Which of the crystals of space group R32 has the wanted density

Question: which of 10 crystals of space group R32 has a density of 2.77 g/cm³, within 0.20 g/cm³? We calculate the density with PBE in the unnamed plane-wave code, one candidate at a time. The table lists the known mean atomic mass of each candidate.

| candidate | mean atomic mass (u) |
|---|---|
| Sb | 121.8 |
| C | 12.0 |
| CdSn2Te3 | 122.1 |
| Y | 88.9 |
| Si5Ge2 | 40.8 |
| Ca3MgN2 | 28.8 |
| HfTeSe5 | 100.1 |
| LiF | 13.0 |
| SiC5 | 14.7 |
| ScNbTe3 | 104.1 |

For crystals of space group R32, earlier results point one way: a higher mean atomic mass mostly comes with a higher density. The choice of candidate follows this.

1. The first run, for SiC5, gives 1.75 g/cm³.
2. Too low. So next a crystal with a higher mean atomic mass: Ca3MgN2, whose mean atomic mass is 28.8 u. It gives 2.42 g/cm³.
3. Linear estimate from the last two results: a mean atomic mass of about 36.2 u. The closest remaining candidate is Si5Ge2 (40.8 u). Result: 2.90 g/cm³.

This crystal meets the condition, and the search ends here.